Finding a crystal with a chosen net spin moment per atom among crystals of space group Cmmm

The aim is to find, among 10 crystals of space group Cmmm, one with a net spin moment per atom of 0.795 μB within 0.030 μB. Candidates are calculated one at a time with PBE in VASP 6.6.1.

Values of mean nearest-neighbour distance from prior calculations are available for all candidates:

| candidate | mean nearest-neighbour distance (Å) |
|---|---|
| BaEuAl8 | 2.804 |
| CoNi2Ru | 2.506 |
| TiRuO4 | 1.973 |
| VMnO4 | 1.908 |
| TaV2MoO8 | 1.982 |
| MnCrO4 | 1.897 |
| MnSnO4 | 1.944 |
| PtIrO4 | 1.991 |
| FeCoPd2 | 2.675 |
| CoCu | 2.446 |

Earlier results for crystals of space group Cmmm show that those with a larger mean nearest-neighbour distance mostly have a larger net spin moment per atom. This guides the choice of candidates. First, MnCrO4 is calculated, giving 0.162 μB. Since the result is too low, CoCu is chosen next for its larger mean nearest-neighbour distance of 2.446 Å. The result is 0.809 μB. This matches the target of 0.795 μB within the tolerance, so the search is complete.